The question was at which strain along [100] under uniaxial stress the mean nearest-neighbour distance of B8PN7 (Cm) would reach 1.5818 Å, within 0.0006 Å, and we answered it with PET-MAD-S 1.6 calculations in UPET. Only the settings -1.6, -0.8, 0, +0.8 and +1.6 % are admissible for the calculations.

At 0 %, the starting point, the calculation gave 1.5768 Å.

Since stretching a crystal usually moves its atoms apart, and our value was too low, we went to +0.8 % next. It came out at 1.5794 Å.

A straight line through the last two runs reached the target at about +1.54 %. The nearest setting available was +1.6 %, and it gave 1.5818 Å.

This was close enough to 1.5818 Å, so no further runs were needed.